**Candidates from crystals of space group I4/m for a given density**

Using the unnamed code with PBE, candidates among 12 crystals of space group I4/m are calculated one by one until one has a density of 6.69 g/cm³, within 0.08 g/cm³. Known mean atomic masses of the candidates:

```
candidate  mean atomic mass (u)
Ba2CaWO6                  59.46
La2ScTiO6                 46.66
Sr2RuPbO6                 57.95
Sr2MgWO6                  47.94
Mg4CdO5                   28.96
Ca2ScTaO6                 40.21
Sr2ZrSnO6                 48.12
TiRuPb2O6                 65.93
PbZrO3                    69.28
Mg4ZnO5                   24.26
Ca2TiRuO6                 32.51
Ca2ZrSnO6                 38.61
```

Choice of candidate uses a trend from earlier results: among crystals of space group I4/m, those with a higher mean atomic mass mostly have a higher density.

First candidate: Mg4CdO5, with a density of 4.57 g/cm³. The result lies below the target. The next candidate therefore has a higher mean atomic mass: Sr2RuPbO6, at 57.95 u, which gives 6.66 g/cm³. This crystal fits the target, and the search ends after two runs.